## Finding a given mean nearest-neighbour distance within crystals that contain sulfur

Among 11 crystals that contain sulfur, one with a mean nearest-neighbour distance of 2.145 Å, within 0.020 Å, is sought. Each candidate gets a separate PBEsol calculation in VASP 6.6.1.

For guidance, the mean atomic mass of each candidate is given here.

```
candidate,mean atomic mass (u)
Hf3AsPS3 (P-6),92.2
Mn2SO (P-4m2),39.5
Hg6Te3SeS2 (P31m),144.1
HfSn3S8 (Pmmm),65.9
GaIn3S4 (I422),67.8
HfGeS (P4/nmm),94.4
In3SbS3 (R3c),80.3
ZnBe3Se2S2 (P3m1),39.3
SiGeSnS6 (P2),45.8
Be6Te5S (Cm),60.3
Ti6FeTeS (P-6),55.9
```

Among crystals that contain sulfur, earlier results link a higher mean atomic mass to a larger mean nearest-neighbour distance in most cases. The search uses this.

First calculated is Ti6FeTeS: 2.479 Å.

This is too high, so the next candidate has a lower mean atomic mass: ZnBe3Se2S2, at 39.3 u. It gives 2.158 Å.

The search ends here. This crystal meets the target of 2.145 Å.